Goal: the strain along [110] under uniaxial stress where K2SeBr6 (Fm-3m)'s uniaxial stress comes to −0.50 GPa, within 0.07 GPa. Calculations are done with LDA in VASP. The available settings are -2, -1, +1 and +2 %, and no others.

First run: +1 %. Result: 0.25 GPa.

The value so far is too high. We know that more stretching needs more tensile stress. So the next setting is −2 %. It gives −0.67 GPa.

A straight line through the last two runs reaches the target at about −1.4 %. The nearest available setting is −1 %. It gives −0.30 GPa.

Settings −2 % and −1 % are neighbours. The target −0.50 GPa lies between their results. Neither result is close enough. −2 % comes closest, with −0.67 GPa. On a straight line between the two, the target is reached at about −1.5 %.